This search covers 9 films with (11-20) faces. It looks for a net spin moment per atom of 1.385 μB, within 0.050 μB. Each run is a PBEsol calculation in the unnamed code for a single candidate.

The following table gives the mean nearest-neighbour distance of the candidates. These values come from earlier calculations.

| candidate | crystal structure | film | mean nearest-neighbour distance (Å) |
|---|---|---|---|
| Na2MnN2(11-20) | P-3m1 | 8.9 Å | 2.004 |
| Ti3V10Mo2C10(11-20) | – | 7 Å, Mo at the surface | 1.975 |
| EuAl2GaAs(11-20) | P3m1 | 6.3 Å | 2.639 |
| Ni6Pt(11-20) | R-3m | 6.4 Å | 2.372 |
| MnNiF6(11-20) | R-3 | 9.9 Å | 1.808 |
| MnSb(11-20) | NiAs type | 6.0 Å | 2.658 |
| MgMnMo2N4(11-20) | P-3m1 | 4.3 Å | 1.966 |
| MnFeSeS(11-20) | R3m | 3.5 Å | 2.251 |
| Fe2Si(11-20) | P-3m1 | 7.8 Å | 2.346 |

Among films with (11-20) faces, a larger mean nearest-neighbour distance mostly goes with a larger net spin moment per atom. Earlier results show this. The search uses it as a guide.

1. Ti3V10Mo2C10(11-20) is calculated first. It gives 0.085 μB.
2. Too low. The next pick is MnSb(11-20), whose mean nearest-neighbour distance is larger, at 2.658 Å. It gives 1.669 μB.
3. The value lies above the target. So the next candidate should have a smaller mean nearest-neighbour distance. Ni6Pt(11-20) is chosen, at 2.372 Å. Its result is 0.673 μB.
4. Linear estimate: mean nearest-neighbour distance of about 2.576 Å. Nearest remaining candidate: EuAl2GaAs(11-20), at 2.639 Å. Result: 1.381 μB.

This is the crystal looked for. The search concludes.